The task is to find which of 13 crystals of three elements has a density of 12.47 g/cm³, to within 0.30 g/cm³. Calculations with PBEsol in VASP give the density of one candidate at a time.

We already know the mean atomic mass of every candidate and list it below.

| candidate | structure | mean atomic mass (u) |
|---|---|---|
| LuPtSn2 | P4/mmm | 151.87 |
| VIn3O6 | R3 | 49.14 |
| Mg2SiO4 | Pnma | 20.10 |
| BaHg2As2 | I4/mmm | 137.67 |
| HfTaB4 | Pmmm | 67.11 |
| ScAlN2 | Cmmm | 24.99 |
| AlNi2Ag | Heusler | 63.06 |
| MgIn2O4 | spinel | 45.42 |
| Ca3In2P4 | Pnnm | 52.64 |
| SrMg2Tl | P4/mmm | 85.15 |
| AgInTe2 | R-3m | 119.47 |
| CdHgS2 | P-4m2 | 94.28 |
| MnCoSn2 | P2/m | 87.82 |

The choice follows a trend from earlier results for crystals of three elements: those with a higher mean atomic mass mostly have a higher density. First in line is VIn3O6, with a calculated density of 6.78 g/cm³. Since the value is too low, the search moves to AgInTe2, whose mean atomic mass is higher at 119.47 u. Its result is 7.62 g/cm³. The value lies below the target, and LuPtSn2, with a higher mean atomic mass of 151.87 u, comes next. The calculation yields 12.27 g/cm³. With this result, the search has found the crystal it looks for.